Target: mean nearest-neighbour distance of WMo (R3) equal to 2.581 Å, within 0.002 Å. The biaxial strain in the (10-10) plane needed is found from r2SCAN calculations in VASP 6.6.1. No settings other than -3.6, -2.4, -1.2 and 0 % can be run.

At -2.4 %, 2.566 Å is obtained. Result so far: too low. It is known that stretching a crystal usually moves its atoms apart. Accordingly, 0 % was run next and gave 2.597 Å. The linear estimate is about -1.2 %. Nearest setting: -1.2 %. Result: 2.581 Å. This meets the target of 2.581 Å within the tolerance. No further runs were made.

The table below lists each run described above, in the sequence in which it was made.

| strain (%) | mean nearest-neighbour distance (Å) |
|---|---|
| -2.4 | 2.566 |
| 0 | 2.597 |
| -1.2 | 2.581 |